Here we search for the biaxial strain in the (0001) plane at which the maximum zone-centre phonon frequency without LO shift of GaIn2N3 (P-3m1) equals 550.06 cm⁻¹ to within 3.00 cm⁻¹, using PBEsol in VASP. We can only run the calculation at -2, -1, 0, +1 and +2 %.

Our first run is at −1 % and gives 571.09 cm⁻¹. The result is too high, and with just one run the direction is unclear. We therefore try 0 %, which gives 557.54 cm⁻¹. From a straight line through the two latest points, the target should lie near +0.6 %. At +1 %, the nearest available setting, we get 543.99 cm⁻¹. The search ends without a match. Results for 0 % and +1 %, two neighbouring settings, fall on either side of 550.06 cm⁻¹, and neither is close enough. The nearest is +1 %, which gave 543.99 cm⁻¹. Interpolating linearly between them gives about +0.6 % for the target.